What pressure gives SnPb (I-4m2) the mean nearest-neighbour distance we are after

The aim was a mean nearest-neighbour distance of 3.084 Å for SnPb (I-4m2), within 0.004 Å, by adjusting the pressure. All runs were PBE calculations in VASP. The set-up only allows runs at 0, 1, 2 and 4 GPa, so I can't check any intermediate values.

Starting at 0 GPa, I obtained 3.168 Å. Because pressure usually brings the atoms closer together, a value that is too high tells you which side of the range to search. I therefore went to 1 GPa and got 3.144 Å. A straight line through the last two runs reaches the target at about 3.5 GPa. The nearest available setting is 4 GPa, which gave 3.085 Å. That falls within the tolerance, so no further runs were needed.